### Finding the strain along [001] under uniaxial stress that gives Zr3HfO8 (P-4m2) a chosen volume per atom

We want to find the strain along [001] under uniaxial stress at which Zr3HfO8 (P-4m2) has a volume per atom of 11.22 Å³, give or take 0.01 Å³. To get there we run PBE calculations in Quantum ESPRESSO 7.5. Keep in mind that runs are possible only at -3, -2, -1 and 0 %, and at no other setting.

First we try 0 %. The result is 11.49 Å³. Here the physics tells us where to go: stretching a crystal usually gives it more volume. Our value is too high, so we step to −2 % and get 11.31 Å³. The linear estimate from the last two runs is about −3.0 %. We take −3 %, the nearest setting we have, which gives 11.22 Å³. This is close enough to 11.22 Å³, and we can stop after three runs.